Which of the crystals of space group P2_1/m that contain sulfur has the wanted density

Question: which of 11 crystals of space group P2_1/m that contain sulfur has a density of 5.18 g/cm³, within 0.10 g/cm³? We calculate the density one candidate at a time, using PET-OMat-S in UPET 0.3.1. Each candidate comes with a known mean atomic mass, shown here.

```
candidate  mean atomic mass (u)
NbMoS3                       57
HfTiS4                       59
KLaSiS4                      48
ZrHfS4                       66
LiSbS2                       48
Al6S7                        30
HfSnS4                       71
Rb2Li2SeS                    49
ZrTiS4                       45
AlBiS3                       66
Mo2S3                        58
```

Among crystals of space group P2_1/m that contain sulfur, a higher mean atomic mass mostly goes with a higher density. This comes from earlier results. It helps us pick the next candidate.

For ZrTiS4, the first candidate, we get 3.86 g/cm³. Too low. We move to a higher mean atomic mass and try HfTiS4 (59 u). The result is 5.16 g/cm³. The result is close enough to the target. So this crystal is the one we wanted.